Among 15 crystals that contain arsenic, we are looking for one whose minimum direct gap is 0.972 eV, to within 0.080 eV. Each candidate is calculated in turn with RPBE in SIESTA. The crystal structures had been relaxed beforehand with PBEsol. The following table gives the known mean atomic mass for every candidate.

```
candidate     structure  mean atomic mass (u)
AlGa5As6           P31m                 68.76
LiAsO3             R-3c                 25.97
AlIn5AsP5          P3m1                 69.24
Al2Ga5As6P          R3m                 63.08
Ga5InAs6           P31m                 76.08
SrLa3As3S         P-6m2                 95.15
CaLa3As3S         P-6m2                 89.20
Ga3As2P          P6_3mc                 65.00
Al4Ga4Sb3As5         Pm                 70.42
Al5In2As7         I-4m2                 63.50
Al2AsP              R3m                 39.96
Hg3AsSe4I        P6_3mc                124.39
Al4Ga4As5P3          Pm                 53.40
AlGa6As4P3          R3m                 59.85
AlGa2In2As5         R3m                 77.07
```

Earlier results for crystals that contain arsenic show that those with a higher mean atomic mass mostly have a smaller minimum direct gap. We use this to guide the choice among the candidates.

1. We begin with AlIn5AsP5, which gives 0.766 eV.
2. Too low. The next candidate should have a lower mean atomic mass, so we pick Al2Ga5As6P, with 63.08 u, and get 1.172 eV.
3. Joining the last two results with a straight line points to a mean atomic mass of about 66.11 u. Among the remaining crystals, Ga3As2P is closest with 65.00 u. It yields 1.017 eV.

That makes this crystal the one we wanted, and the search is done.